Screening of films that contain tellurium by ionisation energy

The aim was to find which of 10 films that contain tellurium had an ionisation energy of 5.69 eV, within 0.05 eV. The ionisation energy was calculated for one candidate at a time with HSE06@PBE in GPAW 26.7.0. These calculations used structures relaxed previously with PBEsol. Earlier calculations had already given the band gap of every candidate. These values are listed below.

```
candidate        crystal structure                    film  band gap (eV)
Ge2BiSbTe5(010)                 Cm                  12.1 Å          1.018
SnPb2TeSe2(010)               Imm2                   9.3 Å          0.734
ZnGa2TeS3(101)                   –  9 Å, Te at the surface          2.407
Ge3Te2S(010)                    Cm                   8.1 Å          1.136
Zn2TeS(11-20)                 P3m1                   8.1 Å          2.855
GaAgTeSe(010)                   Cc                   8.6 Å          2.084
Te8S(100)                       C2                   3.7 Å          1.651
GeSnTe2(010)                    Cm                   4.3 Å          1.001
Cd2TeSe(11-20)                 R3m                   6.7 Å          2.165
LiSbTe2(11-20)               P-3m1                   4.3 Å          1.436
```

The candidates were ordered using earlier results for films that contain tellurium: in those, a larger band gap mostly meant a higher ionisation energy.

The search began with Ge2BiSbTe5(010), which gave 4.84 eV.

The value was below the target. A larger band gap was needed, and GaAgTeSe(010), at 2.084 eV, gave 5.88 eV.

From the last two results, a linear estimate placed the target near a band gap of 1.889 eV. The candidate closest to this, Te8S(100) with 1.651 eV, gave 5.32 eV.

The search ended without a match. From the results so far and the rule that guided the search, the wanted crystal was expected to have a band gap between 1.651 eV and 2.084 eV, but none of the untried candidates fell in that range. The closest result was that of GaAgTeSe(010), at 5.88 eV.